Using LDA in VASP, we search for the biaxial strain in the (001) plane at which the volume per atom of YInAg4 (F-43m) equals 18.66 Å³, give or take 0.01 Å³. Since calculations could be done at -1.5, -1, -0.5 and 0 % only, the question must be answered among these values.

The first run, at 0 %, gives 18.74 Å³. With the value too high, the relevant fact is that stretching a crystal usually gives it more volume. Accordingly the next run uses -1 %, giving 18.57 Å³. Fitting a straight line to the last two runs puts the target at about -0.47 %. We take -0.5 %, as close as we can get, and find 18.66 Å³. This lies within the tolerance, so 18.66 Å³ counts as reached after three runs in total.